At what pressure does the volume per atom of Au (fcc) reach 17.50 Å³, within 0.04 Å³? Calculations with MACE-MPA-0 in MACE were used to find out. Calculations are available only at the following settings: 0, 2.5, 5 and 7.5 GPa.

Starting from 0 GPa, the first result is 18.08 Å³.

The value so far is too high. Since pressure lowers the volume per atom, the next setting to try is 5 GPa, which gives 17.49 Å³. This is within the tolerance of the target, so the search stops here after two runs.